At what pressure is the mean nearest-neighbour distance of HfSe2 (P4_2/nmc) equal to 2.6147 Å, within 0.0006 Å? PET-OMat-S+D3(BJ) calculations in UPET 0.3.1 give the answer. Calculations can be done at 0, 0.5, 1, 1.5 and 2 GPa and at no other setting.

Starting at 0 GPa gives 2.6265 Å. The value so far is too high. Since pressure usually brings the atoms closer together, the next setting is 0.5 GPa. It gives 2.6234 Å.

A straight line through the two latest runs points to about 1.90 GPa. The run at 2 GPa, closest to it, gives 2.6148 Å. The result lies within the tolerance, so no further run is needed.

All runs described above are collected here in the order of execution.

```
pressure (GPa),mean nearest-neighbour distance (Å)
0,2.6265
0.5,2.6234
2,2.6148
```